The aim is to identify, among 9 crystals that contain strontium, a crystal whose elastic constant C12 is 22.8 GPa to within 3.0 GPa. Candidates are calculated one after another with SevenNet-0+D3(BJ) using SevenNet.

Values of formation energy from earlier calculations are available for all candidates and are shown here.

| candidate | structure | formation energy (eV/atom) |
|---|---|---|
| SrTaNO2 | P4mm | -2.4757 |
| Na4SrTe2F2 | P4/mmm | -1.6372 |
| SrCaHf2O6 | P4/mmm | -3.4260 |
| BaSr2MgGe2O8 | P-3m1 | -2.6082 |
| CsSrI3 | cubic perovskite | -1.9260 |
| BaSrZr2O6 | Fm-3m | -3.3259 |
| SrZnNF | P4/nmm | -1.6438 |
| SrLi3AlTe4 | P-43m | -0.7533 |
| SrTaSbO6 | F-43m | -2.4487 |

Among crystals that contain strontium, a higher formation energy has mostly gone with a lower elastic constant C12 in earlier results, and the search uses this as a guide. The first candidate is SrLi3AlTe4, with an elastic constant C12 of 17.6 GPa. This result is too low. A crystal with a lower formation energy is therefore next. This is Na4SrTe2F2, with a formation energy of -1.6372 eV/atom. It gives 21.0 GPa. The search is complete: Na4SrTe2F2 reaches 21.0 GPa, within the tolerance.